# Share of F replaced by H needed for a chosen volume per atom in NaF (rock salt)

I want the share of F replaced by H at which the volume per atom of NaF (rock salt) reaches 13.76 Å³, within 0.06 Å³. I calculate it with PBEsol in Quantum ESPRESSO 7.5. The available settings are 0, 25, 50, 75 and 100 %, and nothing in between.

The first run, at 75 %, gives 13.36 Å³. Too low, direction unknown. I try 50 % and get 13.04 Å³. The step went the wrong way. At 100 %, on the other side, I get 13.76 Å³. This is close enough to 13.76 Å³. The search ends after three runs.